Target maximum zone-centre phonon frequency without LO shift among crystals of four elements

We look among 14 crystals of four elements for a maximum zone-centre phonon frequency without LO shift of 876 cm⁻¹ within 50 cm⁻¹, calculating one candidate after another with PBE in VASP.

Known mean nearest-neighbour distances of the candidates, from earlier calculations:

```
candidate,structure,mean nearest-neighbour distance (Å)
HgPbTeSe,Pmm2,2.8474
Rb2KScH6,Fm-3m,2.3114
SrTi2SnO6,P4mm,1.9930
TiGe2SnO6,Pmm2,1.9753
Al4GaInSb6,P3m1,2.7047
LaNiIrAs2,P4/nmm,2.6233
NaLiSiH6,F-43m,1.7399
Li2TaNbS6,R3,2.3711
LaAgSO,P4/nmm,2.5374
Zn2Cd2HgS5,R3m,2.4445
MgCd2HgSe4,Amm2,2.6483
TaAlPb2O6,Pmm2,2.0913
CdSnSbN,P3m1,2.3403
Ba2HfPbO6,P4/mmm,2.2864
```

In earlier results for crystals of four elements, mean nearest-neighbour distances and maximum zone-centre phonon frequencies without LO shift mostly move in opposite directions, a larger mean nearest-neighbour distance going with a lower maximum zone-centre phonon frequency without LO shift. This guides the choice.

First: Zn2Cd2HgS5, giving 317 cm⁻¹. Too low. Next is TaAlPb2O6, whose mean nearest-neighbour distance is smaller (2.0913 Å). Result: 702 cm⁻¹. A linear estimate places the target near a mean nearest-neighbour distance of 1.9317 Å. Of the remaining candidates, TiGe2SnO6 (1.9753 Å) is closest and yields 846 cm⁻¹. This matches 876 cm⁻¹ within the tolerance, so this crystal is the one looked for.